Calculations with LDA in CP2K search 13 crystals that contain tin for a band gap of 2.355 eV, within 0.100 eV. One candidate is calculated at a time.

The table lists the candidates with their volume per atom. The values come from earlier calculations.

| candidate | structure | volume per atom (Å³) |
|---|---|---|
| Ge6SnC | P3m1 | 20.09 |
| SnO | wurtzite | 19.09 |
| Co3Ni3Sn4Te3S | Cm | 18.19 |
| Ge5SnN8 | Pm | 12.53 |
| SiSnC3 | R3m | 11.29 |
| Sn4TeSe2S | Pmmm | 26.11 |
| CaGeSnO5 | C2/c | 12.32 |
| SnPb2TeS2 | Immm | 26.41 |
| CaMnSn | P4/nmm | 23.13 |
| SiGe5Sn4 | Imm2 | 25.85 |
| Si3Sn | Cmcm | 22.53 |
| GeSn2N4 | I-42d | 13.01 |
| SnSiO4 | Cmmm | 9.61 |

The search was guided by earlier results for crystals that contain tin. In these, the band gap is mostly smaller where the volume per atom is larger. The first candidate is Si3Sn. Its band gap is 0.292 eV. The result is below the target. So the next candidate has a smaller volume per atom: SiSnC3, at 11.29 Å³. It gives 0.761 eV. The value is too low. The search moves to a smaller volume per atom. SnSiO4, with 9.61 Å³, gives 2.412 eV. The crystal meets the condition. The search took three runs.